## Locating a target elastic constant C33 among crystals that contain zirconium

Which of 12 crystals that contain zirconium has an elastic constant C33 of 230.34 GPa, within 20.00 GPa, was determined by calculating the elastic constant C33 of the candidates one by one with PET-OMat-S in UPET.

Below, the formation energy known from earlier calculations is tabulated for each of the candidates.

| candidate | formation energy (eV/atom) |
|---|---|
| ZrWMoC2 (R3m) | -0.237 |
| ZrW3N4 (P3m1) | -0.327 |
| ZrHfSiGeS2 (P-4m2) | -1.143 |
| ZrPdTe4 (P-3m1) | -0.595 |
| ZrSe (NiAs type) | -1.303 |
| LiZrSiP (P4/nmm) | -0.866 |
| Zr2Nb3N5 (P-6m2) | -1.257 |
| ScZrMnCo (P4mm) | -0.184 |
| ZrTi2Nb2N5 (R3m) | -1.426 |
| ZrCu2Si2 (I4/mmm) | -0.493 |
| Zr2TaNbN4 (P-6m2) | -1.428 |
| ZrInCuBi (P4/nmm) | -0.111 |

Earlier results for crystals that contain zirconium show that those with a higher formation energy mostly have a lower elastic constant C33. This trend was used to guide the choice of candidates. Initially, ZrInCuBi was calculated, and its elastic constant C33 was found to be 108.24 GPa. Since the value fell short of the target, ZrCu2Si2, with a lower formation energy of -0.493 eV/atom, was calculated next, yielding 233.60 GPa. Agreement within the tolerance was thereby obtained, and the search among the crystals was ended after two runs.